Which of the crystals of space group P2_1/c has the wanted minimum direct gap

Which of 10 crystals of space group P2_1/c has a minimum direct gap of 7.0 eV, within 0.1 eV? I calculated the minimum direct gap for one candidate at a time, using PBEsol in GPAW.

For every candidate, the mean atomic mass is known in advance:

| candidate | mean atomic mass (u) |
|---|---|
| Zn3N2O8 | 27 |
| CsBSe3 | 76 |
| HfSiO4 | 45 |
| Na3ScF6 | 23 |
| CsInTe3 | 126 |
| SrLa2SnO6 | 58 |
| YNbO4 | 41 |
| La2ZrPbO6 | 67 |
| SiPb2Se4 | 108 |
| Cd3TeO6 | 56 |

For crystals of space group P2_1/c, earlier results show a smaller minimum direct gap mostly in those with a higher mean atomic mass. The search follows this. HfSiO4 comes first. The calculation gives 3.0 eV. That is too low, so the next candidate has a lower mean atomic mass: Na3ScF6, at 23 u. It gives 7.0 eV. So this crystal is the one that was wanted, and no further candidates need to be checked.